I wanted to find the thickness of a film with (11-20) faces at which GaBN2 (P3m1) has a band gap of 2.098 eV (tolerance 0.020 eV), so I ran VASP with PBEsol at several settings. Of all the settings, only 4.3, 5.7, 7.2 and 8.6 Å are open to me for runs.

Starting at 5.7 Å, I got a value of 1.950 eV. This was too low. To see which way the value moves, I ran 7.2 Å as well and got 2.084 eV. Close enough to the target, so I stopped here.